**Search for a chosen surface energy among films with (11-20) faces**

The search looks among 8 films with (11-20) faces for one with a surface energy of 0.80 J/m², within 0.03 J/m². Each candidate is calculated in turn with LDA in CP2K.

Earlier calculations give the mean nearest-neighbour distance of each candidate. The table below lists them.

| candidate | crystal structure | film | mean nearest-neighbour distance (Å) |
|---|---|---|---|
| Al(11-20) | hcp | 7.1 Å | 2.749 |
| LaYO3(11-20) | P3m1 | 3.8 Å | 2.147 |
| AlInAs2(11-20) | P3m1 | 4.1 Å | 2.435 |
| GeSn2C(11-20) | R3m | 7.8 Å | 2.238 |
| Zn3Cd2Se2S3(11-20) | R3m | 5.9 Å | 2.327 |
| MoC(11-20) | WC type | 5.8 Å | 2.072 |
| ZnHgSe2(11-20) | R3m | 4.1 Å | 2.412 |
| Al3InBAs5(11-20) | R3m | 5.9 Å | 2.305 |

The search was guided by earlier results for films with (11-20) faces. In these, the surface energy is mostly lower where the mean nearest-neighbour distance is larger.

The first calculation, for AlInAs2(11-20), gives 0.60 J/m².

This falls short of the target. ZnHgSe2(11-20) is chosen next, since its mean nearest-neighbour distance of 2.412 Å is smaller. The result is 0.31 J/m².

The result for ZnHgSe2(11-20) goes against the rule of thumb. It lies further from the target. Factors other than the mean nearest-neighbour distance matter as well. The search goes on. A crystal with a smaller mean nearest-neighbour distance is required because the result lies below the target. Zn3Cd2Se2S3(11-20), with a mean nearest-neighbour distance of 2.327 Å, is calculated next and gives 0.50 J/m².

A linear estimate from the last two results gives a mean nearest-neighbour distance of about 2.193 Å. The closest remaining crystal is GeSn2C(11-20), at 2.238 Å. Its result is 0.78 J/m².

This crystal is the one sought. The search needed four runs in total.